### How a crystal with a target surface energy is picked out from films with (100) faces that contain fluorine

The question is which of 12 films with (100) faces that contain fluorine has a surface energy of 0.639 J/m², within 0.020 J/m². It is answered by calculating the surface energy of the candidates one by one, with PBEsol in Quantum ESPRESSO. For each candidate, the mean nearest-neighbour distance has been calculated before. The values are as follows.

```
candidate          crystal structure    film  mean nearest-neighbour distance (Å)
ZnCdF4(100)                     Cmmm  13.9 Å                               2.0494
CaCdF4(100)                     C2/m  12.5 Å                               2.3208
PdF2(100)                   P4_2/mnm   4.8 Å                               2.1000
CoF2(100)                     rutile   4.6 Å                               1.9477
Ba2Mn2Se2OF2(100)             I4/mmm   4.2 Å                               2.4047
MgFeF4(100)                     Cmmm  10.0 Å                               1.9769
InCuF4(100)                     C2/m  13.7 Å                               2.0224
Mg3Br4F2(100)                 I4/mmm  15.4 Å                               2.2611
NaMgF3(100)                     Pnma   5.5 Å                               1.9891
BaLiTeF(100)                  P4/nmm   4.5 Å                               2.5751
YOF(100)                      P4/nmm   9.5 Å                               2.2258
Li2CrF6(100)                P4_2/mnm   4.6 Å                               1.7498
```

In earlier results for films with (100) faces that contain fluorine, crystals with a larger mean nearest-neighbour distance mostly showed a lower surface energy. Candidates are therefore picked with this trend in mind. First, Mg3Br4F2(100) is calculated, and a value of 0.149 J/m² is found. The result lies below the target. For this reason Li2CrF6(100) is taken next, as its mean nearest-neighbour distance is smaller (1.7498 Å). A value of 0.838 J/m² is obtained. A linear estimate from the last two results gives a mean nearest-neighbour distance of about 1.8975 Å for the target. Among those left, CoF2(100) is nearest with 1.9477 Å. It gives 0.657 J/m². This result lies within the tolerance, and the search among the crystals is stopped here after three runs.